## Search over the biaxial strain in the (0001) plane for a desired effective electron mass of BaTiO3 (R3m)

The target is an effective electron mass of 1.22 mₑ for BaTiO3 (R3m), to within 0.04 mₑ. Runs with GLLB-SC in GPAW at different values of the biaxial strain in the (0001) plane are used to locate it. The geometries were taken from an earlier relaxation with PBE. The available settings for this search are -2.4, -1.2, 0 and +2.4 %, so the answer has to be taken from these alone.

We begin at 0 %, which yields 1.60 mₑ.
The value is above the target. Since one run alone does not indicate the direction, we try −2.4 %, which gives 1.15 mₑ.
Since the results at −2.4 % and 0 % bracket the target, we try −1.2 %, which lies in between, and obtain 1.33 mₑ.
No available setting meets the tolerance. The neighbouring settings −2.4 % and −1.2 % give results on either side of the target of 1.22 mₑ, but neither is close enough. The closer of the two is −2.4 %, at 1.15 mₑ. A straight line between the two results reaches the target at about −1.9 %.

For reference, every run from the preceding steps is collected here in chronological order.

```
strain (%),electron mass (mₑ)
0,1.60
-2.4,1.15
-1.2,1.33
```